Which of 8 point defects in crystals that contain germanium has a substitution energy of 2.37 eV, within 0.08 eV? The substitution energy is calculated with PBEsol in VASP, one candidate at a time.

The table below lists the change in volume per atom of every candidate, taken from earlier calculations.

```
candidate   crystal structure                                                             defect  change in volume (%)
Pd6Si2Ge                P-62m                                         Li-doped, cell of 27 atoms                  −0.1
GeO2                 P4_2/mnm                                         Sb-doped, cell of 24 atoms                   5.9
Si2GeC                   P3m1                                         Sb-doped, cell of 36 atoms                   1.6
Li2CdSiGe2                R3m                                         Pb-doped, cell of 24 atoms                   5.5
Ge2SnC                    R3m                                         Si-doped, cell of 28 atoms                  −0.5
YAl2Ge2                 P-3m1                                         As-doped, cell of 30 atoms                   0.3
RuGe                    P2_13                                         As-doped, cell of 32 atoms                   0.3
Si2GeSn                 P-4m2  Sb-doped, +2% biaxial strain in the (001) plane, cell of 32 atoms                  −0.3
```

Among point defects in crystals that contain germanium, a larger change in volume per atom has mostly gone with a higher substitution energy in earlier results, and the search uses this as a guide.

1. First, Si-doped Ge2SnC is calculated. Its substitution energy is −0.01 eV.
2. Too low. Next is Pb-doped Li2CdSiGe2, whose change in volume per atom is larger at 5.5 %. Result: 1.89 eV.
3. Below target, so the search moves to Sb-doped GeO2, with a larger change in volume per atom (5.9 %), and obtains 2.35 eV.

This value matches the target of 2.37 eV within the tolerance, so the search ends with this crystal.